We want the biaxial strain in the (100) plane at which Si3Ge3N8 (Pm) has a minimum direct gap of 2.95 eV, with a tolerance of 0.02 eV. Each run is a PBE calculation in GPAW 26.7.0. The available settings are 0, +1, +2 and +3 %. Values between them cannot be run.

Starting at 0 %, the calculation gives 3.05 eV. The result of the first run, made at the edge of the range of settings, was above the target. This leaves settings on one side only. Of these, +2 % is run next, with the result 2.84 eV.

A linear estimate from the last two runs puts the target near +1.0 %. We use the closest available setting, +1 %. It gives 2.95 eV. This lies within the tolerance around the target, and the search is complete after three runs.

For reference, the runs described so far are given below in the order of calculation.

| strain (%) | minimum direct gap (eV) |
|---|---|
| 0 | 3.05 |
| 2 | 2.84 |
| 1 | 2.95 |